## The maximum zone-centre phonon frequency without LO shift of crystals of the WC type: locating a crystal with a wanted value

The task is to find which of 8 crystals of the WC type has a maximum zone-centre phonon frequency without LO shift of 371.91 cm⁻¹, within 10.00 cm⁻¹. For this, the maximum zone-centre phonon frequency without LO shift of one candidate after another is calculated with LDA, using GPAW 26.7.0.

The volume per atom of each candidate is known from earlier calculations and is listed in the following table.

```
candidate  volume per atom (Å³)
NbC                        11.1
NiAg                       13.1
TaC                        11.1
ZrS                        16.9
NbP                        15.3
TaAs                       16.7
TiS                        14.0
HfS                        16.3
```

Among crystals of the WC type, a larger volume per atom has mostly been found together with a lower maximum zone-centre phonon frequency without LO shift in earlier results. The search is guided by this rule.

First, NbC is calculated, and a value of 520.70 cm⁻¹ is found. The value is too high. The next candidate is therefore TiS, whose volume per atom of 14.0 Å³ is larger, and 397.48 cm⁻¹ is found for it. This result is too high, so a crystal with a larger volume per atom is chosen next: NbP, whose volume per atom is 15.3 Å³. It gives 375.01 cm⁻¹. The crystal that was sought has thus been found.